### Adjustment of pressure to reach a prescribed mean nearest-neighbour distance for Ti4Al2CN (P-3m1)

Sought is the pressure at which Ti4Al2CN (P-3m1) has a mean nearest-neighbour distance of 2.237 Å, within 0.002 Å. Calculations with PBEsol in GPAW 26.7.0 are used. Only 0, 2.5, 5, 7.5 and 10 GPa are supported as settings for new runs.

A first run is made at 0 GPa, giving 2.267 Å. It is known that pressure usually brings the atoms closer together. With the current value too high, 2.5 GPa was therefore chosen next, and 2.256 Å was obtained. From a straight line through the last two results, the target is expected at about 6.8 GPa. The run at 7.5 GPa, the nearest possible, gives 2.238 Å. With this, 2.237 Å is matched within the tolerance after three runs, and the search is closed.